## Locating a specified minimum direct gap among crystals of four elements

One candidate at a time, LDA calculations in GPAW give the minimum direct gap of 13 crystals of four elements, until one reaches 0.734 eV within 0.100 eV. Before these calculations, all structures had been relaxed with PBE+D3(BJ). The known mean atomic mass of the candidates is as follows.

| candidate | mean atomic mass (u) |
|---|---|
| LiInNCl (R3m) | 42.80 |
| MgCdSnO3 (P4mm) | 50.57 |
| TaNbH2O6 (R3) | 37.19 |
| Bi5SbTe5Se4 (Cm) | 141.37 |
| HfSnSeS3 (P3m1) | 78.73 |
| PtSnSe2S2 (P2/m) | 89.31 |
| Pt2Sn2SeS7 (P3m1) | 77.58 |
| MgPbBr2Cl2 (Cm) | 77.04 |
| AlGa4In3Se8 (P3m1) | 80.13 |
| ZrHf2Se4S2 (Cm) | 92.02 |
| W3MoTe3Se5 (Pm) | 118.76 |
| LiNbSb2O6 (P4mm) | 43.94 |
| ZrHfSe2S2 (Cm) | 81.96 |

Earlier results for crystals of four elements show that those with a higher mean atomic mass mostly have a smaller minimum direct gap. The search uses this to choose the next candidate. First calculated is LiInNCl. Its minimum direct gap comes out as 1.032 eV. The result lies above the target. Next is MgCdSnO3, whose mean atomic mass of 50.57 u is higher, and the calculation gives 1.307 eV. For MgCdSnO3, the result moved the wrong way. The mean atomic mass is therefore not the only factor, and the search continues. With the value too high, MgPbBr2Cl2 follows, with a higher mean atomic mass of 77.04 u. It yields 3.452 eV. The result for MgPbBr2Cl2 moved away from the target, against the rule of thumb, so mean atomic mass is not all that counts. The search continues. To lower the result, the search moves to a higher mean atomic mass, choosing W3MoTe3Se5 (118.76 u). Its result is 0.747 eV. The result is close enough to the target, and the search stops at this crystal.